The question is which of 11 crystals that contain platinum reaches a maximum zone-centre phonon frequency without LO shift of 344.2 cm⁻¹, within 7.0 cm⁻¹. Candidates are calculated one after another using r2SCAN in the unnamed plane-wave code. Earlier calculations give the bulk modulus of every candidate:

```
candidate   structure  bulk modulus (GPa)
Al4Pt          I4/mmm              118.83
TiAlPt2          P4mm              174.10
Al5Co4Pt       P4/mmm              200.02
Cu3Pt      Cu3Au type              189.98
PdPtGe          I-4m2              175.46
TiAl2Pt          P3m1              136.23
PtIrW2           Pmm2              341.08
Al5Cu3Pt2      P4/mmm              156.38
PtIrWMo          Pmm2              328.36
TiAgPtRu        F-43m              205.45
Ti2CrPt       Heusler              201.05
```

Earlier results for crystals that contain platinum show that those with a higher bulk modulus mostly have a lower maximum zone-centre phonon frequency without LO shift. This guides the choice.

The first candidate is TiAlPt2. Its maximum zone-centre phonon frequency without LO shift comes out as 310.7 cm⁻¹.

Since the value is too low, TiAl2Pt is tried next for its lower bulk modulus of 136.23 GPa. It gives 348.6 cm⁻¹.

Done. TiAl2Pt gives 348.6 cm⁻¹, within range of 344.2 cm⁻¹, after two runs.